**Tuning the minimum direct gap of Mg4ZnO5 (I4/mmm) by biaxial strain in the (001) plane**

Calculations with PBEsol in VASP were used to determine the biaxial strain in the (001) plane for which Mg4ZnO5 (I4/mmm) reaches a minimum direct gap of 3.435 eV, within 0.010 eV. The available runs are restricted to -1.2, 0, +1.2 and +2.4 %, and intermediate settings were not computed.

Starting at 0 %, we obtain 3.606 eV. The value is above the target, but a single run gives no direction, so we tried -1.2 % next and obtained 3.686 eV. A linear estimate from the last two runs points to about +2.6 %. We used +2.4 %, as near to this as possible, and found 3.432 eV. The target, 3.435 eV, is thus reached within the tolerance after three runs, and the search ends.